Tuning the density of Ba2CrHgS4 (P4/mmm) through the biaxial strain in the (001) plane

For Ba2CrHgS4 (P4/mmm), we search for the biaxial strain in the (001) plane that gives a density of 4.94 g/cm³, within 0.02 g/cm³, using PBEsol as implemented in the unnamed plane-wave code. We compute this quantity only at -3, -1.5, 0, +1.5 and +3 %.

The first run, at 0 %, gives 4.83 g/cm³. So far the value is too low. The known trend that stretching a crystal usually lowers its density points toward -1.5 %, and the run there produces 4.94 g/cm³. The value at -1.5 %, 4.94 g/cm³, satisfies the target, so we stop after two runs.